The question here is which strain along [100] under uniaxial stress sets the volume per atom of BaZr2PbO6 (P4/mmm) to 14.892 Å³, within 0.020 Å³, and we answer it with PBE calculations in SIESTA. The available settings are -2, -1, 0, +1 and +2 %, and no others.

We start at 0 % and obtain 14.961 Å³. The value so far is too high. Since stretching a crystal usually gives it more volume, the next run moves to -1 %, which gives 14.883 Å³. This value, 14.883 Å³ at -1 %, falls within the tolerance, so two runs suffice to reach 14.892 Å³.